### Finding the biaxial strain in the (0001) plane that brings NaSbO3 (R-3) to a chosen band gap

We look for the biaxial strain in the (0001) plane that brings the band gap of NaSbO3 (R-3) to 3.290 eV, within 0.030 eV, using SCAN calculations in VASP 6.6.1. The structures come from an earlier relaxation with PBE. Only the settings -1.2, 0, +1.2 and +2.4 % are available for calculation.

The first run, at 0 %, gives 3.103 eV.
Too low. To find the direction, we add a run at +2.4 % and obtain 2.623 eV.
A straight line through the last two runs reaches the target at about -0.9 %. The nearest available setting is -1.2 %, and it gives 3.310 eV.
This one is within the tolerance, and the search finishes.